**Finding the strain along [001] under uniaxial stress at which AlIn3N4 (C2/m) has the desired mean nearest-neighbour distance**

At what strain along [001] under uniaxial stress does the mean nearest-neighbour distance of AlIn3N4 (C2/m) reach 2.1462 Å, within 0.0010 Å? This is determined by calculations with PBEsol in VASP. The runs are restricted to the settings -1, 0, +1 and +2 %. Intermediate values cannot be computed.

The search begins at +2 %, with a result of 2.1696 Å. As stretching a crystal usually moves its atoms apart, and the present result is too high, the setting 0 % lies on the appropriate side. Its run gives 2.1579 Å. The last step did not go far enough. Continuing to −1 % gives 2.1467 Å. This agrees with the target of 2.1462 Å within the tolerance. The search stops.